Calculations at the PBE+D4 level in VASP were used to locate the share of In replaced by Al at which InP (zinc blende) attains a lattice parameter a of 5.888 Å, to within 0.020 Å. Runs can be carried out only at 0, 25, 50, 75 and 100 %, with no intermediate settings.

At 100 %, the initial run returns 5.450 Å. With the first run placed at one end of the range of settings and its result too low, all remaining candidates lie on a single side. Among them, 75 % comes next, and it gives 5.553 Å.

Moving in the same direction to 50 %, since the last step had not gone far enough, we find 5.661 Å. This moves toward the target without reaching it, and the next run, further on at 0 %, yields 5.890 Å. This value is within the tolerance, so the search ends after four runs.